# Which of the crystals of space group Pm has the shear modulus I am after

Goal: among 12 crystals of space group Pm, one with a shear modulus of 33.60 GPa, within 3.00 GPa. I run SevenNet-l3i5 in SevenNet on the candidates one after the other. I collected the volume per atom of the candidates from earlier calculations:

```
candidate    volume per atom (Å³)
Mg3CdCu2Te6                  32.0
Ta3Al3N8                     13.6
Fe3CoB4                       8.0
In3Ag2AuSn2                  24.7
Pd4Si3Ge                     15.5
Cu9Ag3Sn4                    15.7
W2Si3Ge                      14.1
Hf2Ti2Si3Ge                  16.5
AlGa2InO6                    11.5
MnCoBi2Sb2                   23.3
Zn2Hg2Se3S                   26.2
HfSi5N8                      11.7
```

Earlier results for crystals of space group Pm show that those with a larger volume per atom mostly have a lower shear modulus. I use this to choose the next candidate.

1. I started with Ta3Al3N8 and got 41.53 GPa.
2. To bring the value down I chose Pd4Si3Ge, whose volume per atom of 15.5 Å³ is larger. Its result is 32.35 GPa.

Good enough: this crystal meets the target, and it took two runs.